The aim is to identify which of 11 crystals that contain aluminium has a bulk modulus of 190 GPa, within 4 GPa. The bulk modulus is calculated for one candidate at a time with PET-OMat-S in UPET.

Values of formation energy from earlier calculations are given for all candidates in the following table.

```
candidate     structure  formation energy (eV/atom)
CeAl3NiPd      P6_3/mmc                       -0.69
Al4As2PN          P-42m                       -0.55
Al4NiCuIr2         Cmmm                       -0.68
Al2In2SbAsP2       Pmm2                       -0.29
Al3Ga2As4N        I-4m2                       -0.41
Al2In2AsN5          R3m                       -0.24
Al3Ga2As4P          R3m                       -0.44
Al2Ga4As3P3          Pm                       -0.42
Al5CoNi2PtRu       Amm2                       -0.72
Sc3Al3In2N8        C2/m                       -1.01
Al4CoNiPt2       P4/mmm                       -0.77
```

In earlier results for crystals that contain aluminium, the formation energy and the bulk modulus mostly move in opposite directions: a higher formation energy goes with a lower bulk modulus. This trend is used in selecting the next candidate.

Al4As2PN was calculated first and yielded 88 GPa. Being below the target, the result points to a lower formation energy. For Al4CoNiPt2 (formation energy -0.77 eV/atom), the calculation gave 172 GPa. As the last result is too low, Sc3Al3In2N8, with a lower formation energy (-1.01 eV/atom), was calculated next and gave 192 GPa. This crystal reproduces 190 GPa within the tolerance and is therefore the one that was looked for.